For LiAlPI (P6_3mc), the biaxial strain in the (0001) plane is varied until the volume per atom reaches 26.627 Å³ within 0.080 Å³. Each run is a PBEsol calculation in GPAW. The data set covers -2, -1, 0, +1 and +2 % and no intermediate settings.

At -1 %, the starting run gives 25.360 Å³.

It is known that stretching a crystal usually gives it more volume. With the current value too low, the next setting is 0 %, and it gives 25.781 Å³.

By a linear estimate from the last two runs, the target lies at about +2.0 %. Running at +2 %, the nearest available setting, gives 26.619 Å³.

Since this lies within the tolerance of the target, no further runs are needed.